Among 11 crystals that contain tantalum, we look for one with a maximum zone-centre phonon frequency without LO shift of 223 cm⁻¹ ± 20 cm⁻¹. Candidates are calculated one by one with SevenNet-0 in SevenNet. Each candidate's mean atomic mass, known in advance, is given below.

```
candidate	structure	mean atomic mass (u)
Ta5RuW4	P4/mmm	174.12
TiTaW2	P2/m	149.12
HfTa2Nb4N7	C2/m	72.15
TaSi2	I4/mmm	79.04
TaSbO4	I-4m2	61.12
Sr2TaBiO6	Amm2	66.12
Ta3VC4	Pm-3m	80.23
Ti3Ta3Si2C4	P3m1	65.89
TaNbO4	Cmmm	56.31
TaW2C3	P-6m2	97.44
Ta2NbC3	Immm	81.81
```

For crystals that contain tantalum, a higher mean atomic mass has mostly gone with a lower maximum zone-centre phonon frequency without LO shift in earlier results, and the choice follows this.

1. For HfTa2Nb4N7, the first candidate, the maximum zone-centre phonon frequency without LO shift is 593 cm⁻¹.
2. To lower the result, the next crystal has a higher mean atomic mass: TiTaW2, 149.12 u, giving 234 cm⁻¹.

The search is over: this is the crystal sought. Total: two runs.